Screening crystals of space group P3m1 that contain nitrogen for a target density of states near the Fermi level

Which of these 13 crystals of space group P3m1 that contain nitrogen has a density of states near the Fermi level of 0.503 states/eV per atom, within 0.020 states/eV per atom? We calculate the density of states near the Fermi level one candidate at a time, using SCAN in VASP 6.6.1.

The candidates and their volume per atom, as found in earlier calculations, are as follows.

| candidate | volume per atom (Å³) |
|---|---|
| TaWN2 | 12.2 |
| TaNbCN | 10.8 |
| GaInSbN | 21.5 |
| Ga2PN | 15.6 |
| AlGaAsN | 16.5 |
| TiNbRuN3 | 10.1 |
| NbVCN | 9.8 |
| HfTiNbN3 | 10.6 |
| In2PN | 20.2 |
| ZrWN | 13.9 |
| In3AsPN | 22.8 |
| TiTaNbN3 | 10.3 |
| AlFeAsN | 16.0 |

Guide for the choice: among crystals of space group P3m1 that contain nitrogen, a larger volume per atom has mostly come with a lower density of states near the Fermi level in earlier results.

Run 1 is ZrWN. The density of states near the Fermi level comes out at 0.306 states/eV per atom.

Too low. We choose NbVCN, with a smaller volume per atom of 9.8 Å³. It gives 0.501 states/eV per atom.

The target was 0.503 states/eV per atom. This crystal meets it, so the search stops.